# Locating a desired minimum direct gap among crystals that contain lead

This search covered 12 crystals that contain lead and sought a minimum direct gap of 2.71 eV, within 0.10 eV. Each candidate was calculated individually with LDA using SIESTA 5.4.2.

For each candidate, the formation energy had been obtained in earlier calculations. These values are shown below.

```
candidate     structure  formation energy (eV/atom)
CdPbS2             Pmmn                      -0.672
PbZrO3              R3m                      -2.876
CdPbS2              R3m                      -0.549
Cs2Pb2Br3Cl3         Cm                      -1.718
Pb2SeS           P4/nmm                      -0.641
MgPb2S3          Pmn2_1                      -0.959
Pb2O3              Cmcm                      -1.222
SnPb4Te4S           R3m                      -0.422
MgPb3S4            R-3m                      -0.905
PbZrO3             Amm2                      -2.873
ScNbPb2O6          Pmm2                      -2.703
SnPbSe2            Amm2                      -0.509
```

Earlier results for crystals that contain lead showed that those with a higher formation energy mostly had a smaller minimum direct gap. This trend guided the choice of candidates.

The calculation for ScNbPb2O6, the first candidate, yielded 2.18 eV. Since the value fell short of the target, the next candidate was chosen with a lower formation energy. The calculation for PbZrO3 (R3m) (-2.876 eV/atom) yielded 2.89 eV. A linear estimate from the last two results indicated a formation energy of about -2.832 eV/atom. The nearest remaining candidate, PbZrO3 (Amm2) (-2.873 eV/atom), yielded 2.74 eV. The result met the target of 2.71 eV within the tolerance, and this crystal was taken as the one sought.